The maximum atomic spin moment across crystals of space group Pnma: finding a match to a target

Which of 13 crystals of space group Pnma has a maximum atomic spin moment of 3.0 μB, to within 0.2 μB? We calculate the maximum atomic spin moment with PBE+U in VASP, one candidate at a time. From earlier calculations, the candidates have these values of volume per atom:

| candidate | volume per atom (Å³) |
|---|---|
| CaNiSnO4 | 13.48 |
| LiCrAsO4 | 11.63 |
| GdGaRh | 19.65 |
| ScCrO3 | 10.42 |
| BaGdZn | 33.43 |
| NaTiMnO4 | 11.35 |
| VMnAgO4 | 13.10 |
| CaVFeO4 | 11.02 |
| EuLu2Se4 | 26.80 |
| CrAgSiO4 | 11.67 |
| LiEuP | 21.13 |
| LuVO3 | 11.22 |
| GdNiSn | 20.99 |

Among crystals of space group Pnma, a larger volume per atom has mostly gone together with a larger maximum atomic spin moment in earlier results, and we use this to choose.

We start with LiEuP, whose maximum atomic spin moment comes out as 6.7 μB.

Too high. The next candidate, ScCrO3, has a smaller volume per atom (10.42 Å³) and gives 2.9 μB.

This is the crystal we were looking for, and the search ends here.